Matching a target net spin moment per atom within a set of crystals of space group Fm-3m

Here the search is over 9 crystals of space group Fm-3m for a net spin moment per atom of 0.422 μB, allowing 0.030 μB. The calculations are done one at a time with LDA (VWN) in FLEUR. All structures used here come from an earlier relaxation with PBEsol.

Here is the density of states near the Fermi level for each candidate, taken from earlier calculations:

```
candidate   DOS within 0.2 eV of the Fermi level (states/eV per atom)
Mn3Si                                                           1.146
Sr2FeWSe6                                                       0.823
Sr2FeMoSe6                                                      0.938
Ba2TiRuO6                                                       0.454
Fe3Si                                                           0.985
Ru3Si                                                           1.492
Cs2TiInH6                                                       0.631
FeNi6Pt                                                         1.170
BaSrRu2O6                                                       0.784
```

Earlier results show that, for crystals of space group Fm-3m, those with a higher density of states near the Fermi level mostly have a larger net spin moment per atom. The choice of candidates follows this. Starting with Fe3Si, the calculated net spin moment per atom is 1.102 μB. Since the result is too high, I moved to a crystal with a lower density of states near the Fermi level, namely Ba2TiRuO6 (0.454 states/eV per atom), which gives 0.144 μB. Drawing a straight line through the last two points, the target corresponds to a density of states near the Fermi level near 0.608 states/eV per atom. The nearest remaining crystal is Cs2TiInH6 (0.631 states/eV per atom), which gives 0.100 μB. For Cs2TiInH6 the result moved away from the target, which shows that the density of states near the Fermi level alone is not a reliable guide. Since the result is too low, I moved to a crystal with a higher density of states near the Fermi level, namely Sr2FeMoSe6 (0.938 states/eV per atom), which gives 0.408 μB. With this result the crystal counts as a match for 0.422 μB, and no further candidates need to be checked.